# Adjustment of pressure toward a set lattice parameter a for Al6NiCu (P-6m2)

The lattice parameter a of Al6NiCu (P-6m2) was to be brought to 4.1501 Å, within 0.0050 Å, by choosing the pressure. Each run used LDA in VASP. Runs were possible only at 0, 3, 6 and 12 GPa.

The first run, at 0 GPa, gave 4.2052 Å. It is known that pressure usually shortens the lattice parameters. Because the current value was too high, 3 GPa was chosen next. It gave 4.1803 Å. A linear estimate from the last two runs put the target near 6.6 GPa. The run at 6 GPa, the closest setting available, gave 4.1521 Å. The tolerance was met at this point, and the search for 4.1501 Å was complete.

All runs described above are listed below in the order in which they were made.

| pressure (GPa) | a (Å) |
|---|---|
| 0 | 4.2052 |
| 3 | 4.1803 |
| 6 | 4.1521 |